Candidates come from a set of 12 films that contain arsenic, and HSE06@PBE calculations in GPAW 26.7.0 give the electron affinity of each in turn until one reaches 3.94 eV, within 0.04 eV. The crystal structures come from a prior relaxation with PBE.

The table below collects the band gap of the candidates from earlier calculations.

| candidate | crystal structure | film | band gap (eV) |
|---|---|---|---|
| AlGa3AsP3(010) | Cm | 5.9 Å | 1.1 |
| AlInAsP(11-20) | R3m | 8.2 Å | 2.0 |
| Al3Ga3Sb3As2P(10-10) | P31m | 12.5 Å | 1.1 |
| AlGa3InAs5(010) | Cm | 6.2 Å | 1.0 |
| Al4SbAsP2(010) | Cm | 4.1 Å | 2.7 |
| AlGa3As2P2(010) | Cm | 8.0 Å | 1.9 |
| As2Te2S(010) | C2/m | 7.7 Å | 1.3 |
| In5Sb2As3(110) | – | 11 Å, Sb at the surface | 0.8 |
| CdAs(001) | Pbca | 4.1 Å | 1.6 |
| Na2LiGaAs2(110) | Cmce | 9.2 Å | 1.3 |
| AlGa5As6(010) | Cm | 18.3 Å | 1.4 |
| AlGa2As2P(11-20) | P3m1 | 4.0 Å | 2.5 |

For films that contain arsenic, earlier results indicate that the band gap and the electron affinity mostly move in opposite directions. The search therefore picks candidates by their band gap. First, we calculate Na2LiGaAs2(110) and obtain 3.13 eV. Since the value is too low, the next choice is In5Sb2As3(110), with a smaller band gap of 0.8 eV. The calculation returns 3.95 eV. That identifies the crystal in question, which ends the search after two runs.